Which of the crystals with the rock-salt structure has the wanted density

Which of 10 crystals with the rock-salt structure has a density of 8.2 g/cm³, within 0.3 g/cm³? I calculated the density for one candidate at a time, using r2SCAN+D3(BJ) in VASP 6.6.1.

Each candidate's mean atomic mass is known beforehand and listed here.

| candidate | mean atomic mass (u) |
|---|---|
| LiF | 12.97 |
| NaCl | 29.22 |
| NiO | 37.35 |
| BiC | 110.50 |
| NdTe | 135.92 |
| InPd | 110.62 |
| RbCl | 60.46 |
| PtB | 102.95 |
| PbTe | 167.40 |
| BaCu | 100.44 |

Among crystals with the rock-salt structure, a higher mean atomic mass has mostly gone with a higher density in earlier results. That guided the choice here. I started with BaCu. Its density comes out as 4.7 g/cm³. The result is below the target, so I took PbTe, with a higher mean atomic mass of 167.40 u. It gives 8.1 g/cm³. This crystal is the one being sought, so the search ends after two runs.